At which biaxial strain in the (001) plane does the density of Pt3IrMo4 (Pmm2) come to 17.182 g/cm³, within 0.020 g/cm³? We settle this by calculations with LDA in GPAW. Calculations are available only at the following settings: -2.25, -1.5, -0.75 and 0 %.

The search opens with a run at 0 %, which gives 16.673 g/cm³. With the result too low, we can rely on a simple physical fact: stretching a crystal usually lowers its density. The setting that this suggests next is -0.75 %, and it gives 16.837 g/cm³. The last two runs, joined by a straight line, suggest about -2.33 %. We therefore try -2.25 %, the nearest available setting, which gives 17.169 g/cm³. This is within the tolerance, so -2.25 %, with 17.169 g/cm³, answers the question after three runs.